**Determination of the biaxial strain in the (10-10) plane at which AlInO3 (R3m) attains a specified volume per atom**

This record addresses the following question: at which biaxial strain in the (10-10) plane does the volume per atom of AlInO3 (R3m) reach 11.054 Å³, within 0.010 Å³? The answer is determined by calculations with MACE-MPA-0 in MACE. The search is restricted to the computed settings, namely -2.25, -1.5, -0.75 and 0 %.

The search begins at 0 %, where the result is 11.226 Å³. As stretching a crystal usually gives it more volume, and the value obtained so far was too high, the search continued with −0.75 %. The result was 11.139 Å³. A linear estimate from the last two results places the target near −1.48 %. The closest setting, −1.5 %, gives 11.053 Å³. The result is close enough to 11.054 Å³, so no further runs are needed. The search took three runs.